Target for GaAlN2 (P3m1): a band gap of 2.599 eV, within 0.020 eV. I vary the biaxial strain in the (0001) plane and calculate each setting with vdW-DF2 in SIESTA 5.4.2. The geometries come from an earlier relaxation with PBEsol. My calculations are restricted to -3, -1.5, 0, +1.5 and +3 %, so the answer has to come from those runs.

I start at 0 %, which gives 2.965 eV. That is too high, and one run does not tell me which way to move, so I try +3 % next. It gives 2.601 eV. The result matches the target of 2.599 eV closely enough, so I end the search.